A wanted phonon-limited resistivity at 300 K among crystals that contain lanthanum

I look for a phonon-limited resistivity at 300 K of 32 μΩ cm, within 1 μΩ cm, among 10 crystals that contain lanthanum. Each candidate is calculated separately with PBEsol in the unnamed code. Known Drude plasma energies of the candidates, from earlier calculations:

```
candidate	Drude plasma energy (eV)
La3YN (Pm-3m)	4.3
La3GaO (Pm-3m)	4.2
LaRu2Si2 (I4/mmm)	4.3
LaAl2Ge2 (P-3m1)	4.4
LaZnSi (P6_3/mmc)	3.5
LaHfN2 (R-3m)	5.4
LaSi2 (I4_1/amd)	5.3
La3AlN (Pm-3m)	3.8
La3Sb2S (P-3m1)	2.8
LaPt2B2C (I4/mmm)	4.9
```

My choice follows earlier results for crystals that contain lanthanum, in which the phonon-limited resistivity at 300 K is mostly lower where the Drude plasma energy is higher.

1. Starting with LaRu2Si2: 15 μΩ cm.
2. Below target. The next choice is LaZnSi, with a lower Drude plasma energy of 3.5 eV, giving 50 μΩ cm.
3. The last two results, joined by a straight line, point to a Drude plasma energy of about 3.9 eV. I pick La3AlN, at 3.8 eV, and get 33 μΩ cm.

This crystal fits, which ends the search.